# Density of K2CuSb (Cmcm) as a function of biaxial strain in the (001) plane

The aim is to find the biaxial strain in the (001) plane for which K2CuSb (Cmcm) has a density of 3.232 g/cm³, with a tolerance of 0.007 g/cm³. Each run is a calculation with PBE in VASP 6.6.1. Calculations are available only at the following settings: -2, -1, 0, +1 and +2 %.

The search begins with a run at 0 %. The result is 3.269 g/cm³. We know that stretching a crystal usually lowers its density. With the value too high, the next run uses +2 % and gives 3.197 g/cm³.

A linear estimate from the last two runs puts the target near +1.0 %. We use the closest available setting, +1 %, and get 3.233 g/cm³. This meets the target within the tolerance. In total the search took three runs.